Finding the biaxial strain in the (0001) plane that gives Al3GaO6 (R3) a chosen density

I tried to determine the biaxial strain in the (0001) plane at which Al3GaO6 (R3) reaches a density of 4.691 g/cm³, allowing a deviation of 0.020 g/cm³. All runs were done with SevenNet-l3i5 in SevenNet 0.13.0. Runs were possible only at -2.4, -1.2, 0, +1.2 and +2.4 %, so I had to choose from these values.

My first run, at +2.4 %, gave 4.365 g/cm³.

Because stretching a crystal usually lowers its density, and my value was too low, I tried 0 % next and obtained 4.519 g/cm³.

A straight line through the last two runs reaches the target at about -2.7 %. The nearest setting I could use was -2.4 %, and it gave 4.683 g/cm³.

The result is within the tolerance, which ended the search after three runs.